## Screening crystals that contain sulfur by Debye temperature

Among 11 crystals that contain sulfur, which one reaches a Debye temperature of 209.61 K, to within 8.00 K? Candidates are calculated one by one with PET-OMAD-S in UPET 0.3.1.

The volume per atom of each candidate is known from earlier calculations and is listed below.

| candidate | structure | volume per atom (Å³) |
|---|---|---|
| Al2HgS4 | I-4 | 22.1 |
| YTi2S4I | P4/mmm | 24.7 |
| Hg2SeS | P-4m2 | 27.0 |
| ZnCu3S4 | P-43m | 17.4 |
| AlGaTeS2 | Cc | 25.0 |
| Mg3HgS4 | P-4m2 | 23.2 |
| Pb4Te3S | Pm-3m | 31.8 |
| TaNbSbPS2 | Pm | 18.7 |
| Y3ScS4 | Pm-3m | 19.6 |
| Zr2Hf2Si4Se3S | I4mm | 17.4 |
| SnPb4S5 | Immm | 25.3 |

For crystals that contain sulfur, earlier results suggest that a larger volume per atom mostly goes with a lower Debye temperature, and the choice of candidates follows this. The first candidate is Zr2Hf2Si4Se3S, and its Debye temperature comes out as 410.18 K. The result is above the target. I turn to a crystal with a larger volume per atom, SnPb4S5 (25.3 Å³), which gives 211.16 K. This is the crystal that was looked for, so the search ends here.